Using PBEsol in VASP, the biaxial strain in the (001) plane is varied until the volume per atom of NiCu2Sn (Pmmn) lies within 0.030 Å³ of 13.626 Å³. The available settings were limited to 0, +1.5, +3 and +4.5 %.

The first run, at 0 %, gives 13.262 Å³. So far the result is too low, and because stretching a crystal usually gives it more volume, the search moves to +1.5 %. There the calculation gives 13.441 Å³. From a linear estimate through the last two runs, the target lies near +3.1 %, so the next run is at +3 %, the closest setting available. It gives 13.609 Å³. That result lies close enough to 13.626 Å³, so no further run is needed.